The goal is a band gap of 2.363 eV, within 0.050 eV, among 8 crystals that contain zinc. Each candidate is calculated in turn, using PBE+D3(BJ) in Quantum ESPRESSO. Geometries were relaxed with PBEsol before the runs reported here. The candidates and their known mean atomic masses are as follows.

| candidate | mean atomic mass (u) |
|---|---|
| ZnHgTeS (P3m1) | 106 |
| MgZn2Be2O5 (Cm) | 25 |
| Zn2GeSnO6 (R3) | 42 |
| CaZn5O6 (R3) | 39 |
| Zn3Hg2SeS4 (Imm2) | 80 |
| Zn3CdSeS3 (P3m1) | 60 |
| Zn3CdO4 (Pm) | 47 |
| Zn3SnO4 (Imm2) | 47 |

Among crystals that contain zinc, a higher mean atomic mass has mostly gone with a smaller band gap in earlier results, and the search uses this as a guide.

Starting from Zn3CdO4, the calculated band gap is 0.363 eV. Too low. Moving to a lower mean atomic mass, we try MgZn2Be2O5 (25 u) and get 2.398 eV. That matches the target of 2.363 eV, and the search among crystals stops here.